**Searching over the pressure for a wanted lattice thermal conductivity at 300 K in BP (zinc blende)**

The target for BP (zinc blende) is a lattice thermal conductivity at 300 K of 583 W/(m K), within 7 W/(m K). The setting to find is the pressure, and PBEsol calculations in Quantum ESPRESSO are used for it. Keep in mind that runs are restricted to 0, 2, 4, 6 and 8 GPa.

The first run, at 2 GPa, gives 552 W/(m K). That falls short of the target. A second run at 6 GPa should show the direction, and it gives 624 W/(m K).

The last two runs, joined by a straight line, point to about 3.7 GPa. So the next run is at 4 GPa, the nearest setting available, and it gives 588 W/(m K). Close enough to the target of 583 W/(m K). The search ends after three runs.

Every calculation mentioned above appears below, in running order.

| pressure (GPa) | lattice thermal conductivity at 300 K (W/(m K)) |
|---|---|
| 2 | 552 |
| 6 | 624 |
| 4 | 588 |